## Which of the crystals that contain tantalum has the wanted minimum direct gap

The question was which of 10 crystals that contain tantalum had a minimum direct gap of 4.0 eV, within 0.1 eV. We calculated the minimum direct gap one candidate at a time, with SCAN in GPAW 26.7.0. The geometries came from an earlier relaxation with r2SCAN.

For each candidate, the mean atomic mass was known in advance. The table gives it.

```
candidate,structure,mean atomic mass (u)
Ta3VS10,Amm2,65
TaBrO2,P4/mmm,73
TaAlSiGeO8,I-4m2,36
La2YTaO7,Cmmm,60
TaClO2,P4/mmm,62
ScTaPb2O6,Fm-3m,74
YTaO4,Cmmm,56
La2TaAlO7,Cmmm,54
LuTaSiGeO8,I-4m2,49
La2ScTaO7,Cmmm,56
```

We relied on a trend seen in crystals that contain tantalum. Where the mean atomic mass was higher, the minimum direct gap was mostly smaller. The next candidate was picked on that basis.

We started with TaAlSiGeO8. It gave 4.7 eV. Above the target. A crystal with a higher mean atomic mass was needed. We took La2TaAlO7 (54 u), which gave 1.2 eV. The value fell short, so we moved to a lower mean atomic mass. LuTaSiGeO8, at 49 u, gave 4.0 eV. That result lay within the tolerance. This was the crystal looked for, found after three runs.